**Exercise: screening films with (111) faces by surface energy**

Among 14 films with (111) faces, one with a surface energy of 1.7 J/m², within 0.1 J/m², is to be found. Candidates are calculated one by one with PBEsol in the unnamed plane-wave code.

From earlier calculations we already know the mean nearest-neighbour distance of every candidate. These values are collected in the following table.

```
candidate     crystal structure    film  mean nearest-neighbour distance (Å)
Sc6In2O(111)              Fm-3m  10.3 Å                                2.401
IrSn2(111)             fluorite  11.0 Å                                2.732
CeAl3(111)           Cu3Au type   9.9 Å                                2.886
Ga2Au(111)         antifluorite   7.0 Å                                2.608
CeB6(111)                 Pm-3m   7.1 Å                                1.798
CoSi2(111)             fluorite  15.3 Å                                2.287
NaPb3(111)           Cu3Au type  16.8 Å                                3.321
Fe3Pt(111)           Cu3Au type  10.6 Å                                2.578
PdRu3(111)           Cu3Au type  17.5 Å                                2.628
AuSn2(111)             fluorite   7.7 Å                                2.846
Cs2SnI6(111)              Fm-3m  20.0 Å                                3.119
TmMg3(111)           Cu3Au type   5.4 Å                                3.209
PdTe2(111)                 Pa-3  11.4 Å                                2.657
TiCo3(111)           Cu3Au type  10.2 Å                                2.467
```

Since earlier results for films with (111) faces show the surface energy mostly falling as the mean nearest-neighbour distance rises, we choose candidates with this in mind.

Our first choice is CeAl3(111), which gives 1.3 J/m².

Too low. We therefore choose PdTe2(111), whose mean nearest-neighbour distance is smaller (2.657 Å), and find 0.6 J/m².

The value for PdTe2(111) is further from the target than before. This shows that the mean nearest-neighbour distance alone does not fix the result, and the search continues. Since the value is too low, we look for a smaller mean nearest-neighbour distance. Sc6In2O(111), at 2.401 Å, gives 1.4 J/m².

Drawing a straight line through the last two points, we expect the target near a mean nearest-neighbour distance of 2.305 Å. The closest remaining candidate is CoSi2(111), at 2.287 Å, which yields 1.7 J/m².

Since this crystal meets the target, the search is finished after four runs.